# Determination of the share of Te replaced by Sb at which Zn3HgTe4 (Amm2) attains a target lattice parameter a

The aim was to find the share of Te replaced by Sb for which the lattice parameter a of Zn3HgTe4 (Amm2) equals 4.3317 Å to within 0.0050 Å. To this end, PBEsol calculations were run with Quantum ESPRESSO. No runs can be carried out except at 0, 6.25, 12.5 and 25 %.

The starting point was 25 %, for which 4.2638 Å was found.

A value below the target was obtained in the first run, which used a setting at one end of the range. The search is therefore continued on the one remaining side, with 6.25 %. The result is 4.3345 Å.

The target of 4.3317 Å is thus met within the tolerance, and the search is ended after two runs.

An exact value of 4.3317 Å would, by interpolation between the runs, correspond to about 6.99 %.